The question is which of 12 crystals that contain vanadium has a formation energy of -0.346 eV/atom, within 0.060 eV/atom. The formation energy is calculated with r2SCAN in VASP 6.6.1, one candidate at a time. Earlier calculations already give the mean nearest-neighbour distance of every candidate. They are listed below.

| candidate | structure | mean nearest-neighbour distance (Å) |
|---|---|---|
| VCuI2F | P2/m | 2.449 |
| HfV4C3 | P6_3/mmc | 2.152 |
| VCu3Se4 | P-43m | 2.366 |
| V2Co3PtSi2 | Pm | 2.340 |
| V3Zn | Cu3Au type | 2.668 |
| Ti3Nb2VN6 | Amm2 | 2.122 |
| TiVGe4 | F222 | 2.591 |
| V3Pd | Cu3Au type | 2.693 |
| Ti2VWSi4 | Pmm2 | 2.567 |
| Hf2TiVO8 | Imm2 | 1.959 |
| V2AsC | P6_3/mmc | 2.187 |
| TaV2 | cubic Laves | 2.657 |

Earlier results for crystals that contain vanadium point to a rule that holds for most of them: a larger mean nearest-neighbour distance goes with a higher formation energy. The candidates were picked on that basis. I started with TaV2. Its formation energy comes out as -0.120 eV/atom. That is too high, so the next candidate has a smaller mean nearest-neighbour distance: TiVGe4, at 2.591 Å. It gives -0.242 eV/atom. A linear estimate through the last two results puts the mean nearest-neighbour distance at about 2.535 Å. The nearest remaining crystal, Ti2VWSi4 at 2.567 Å, gives -0.311 eV/atom. So this crystal is the one that was wanted, and no further candidates need to be checked.